Calculations with PET-OMat-S in UPET 0.3.1 are used to determine the biaxial strain in the (100) plane at which the volume per atom of Ni3Cu3Sn2 (Pmm2) comes to 14.015 Å³, within a tolerance of 0.020 Å³. The settings available for the runs are limited to 0, +1, +2 and +3 %.

A first calculation at 0 % returns 13.582 Å³. The result up to this point is too low. It is known that stretching a crystal usually gives it more volume, so the setting has to be shifted accordingly, and with +2 % the calculation gives 13.886 Å³.

From the last two points, a straight line hits the target at about +2.8 %. Running at +3 %, as close as the settings allow, yields 14.026 Å³. The result is close enough to the target value of 14.015 Å³ to fall within the tolerance, and the search is complete after three runs.